**Screening of crystals that contain lead for a given formation energy**

We looked for a formation energy of -2.476 eV/atom, within 0.100 eV/atom, among 11 crystals that contain lead. One candidate at a time was calculated with MACE-MPA-0 in MACE 0.3.16. Earlier calculations provide the volume per atom for every candidate. These values are given in the following table.

```
candidate   structure  volume per atom (Å³)
SrSiGePbO6       Pmmm                11.073
Sr2SnPbO6      P4/mmm                14.853
NbSnPb2O6       Fm-3m                14.035
Ca2ZrPbO6       Fm-3m                14.902
SrHf2PbO6       Fm-3m                14.300
CaZr2PbO6        Cmmm                14.171
Pb8Se5S3           Pm                29.233
Pb2SeS          Fd-3m                28.718
ZrHf2Pb3O9         Pm                14.828
Zn4PbTe4Se        R3m                31.394
NbPb2SbO6        Amm2                19.839
```

The search is guided by a trend seen in earlier results for crystals that contain lead. In these, a larger volume per atom is mostly accompanied by a higher formation energy. The first candidate was NbPb2SbO6, with a formation energy of -1.772 eV/atom. The last result exceeded the target. We therefore moved to a smaller volume per atom and calculated SrHf2PbO6 (14.300 Å³), obtaining -3.119 eV/atom. From the last two results, a linear estimate puts the target at a volume per atom of roughly 16.944 Å³. Among those left, Ca2ZrPbO6 is nearest with 14.902 Å³. It yielded -2.426 eV/atom. It is therefore the crystal that was looked for. The search required three runs.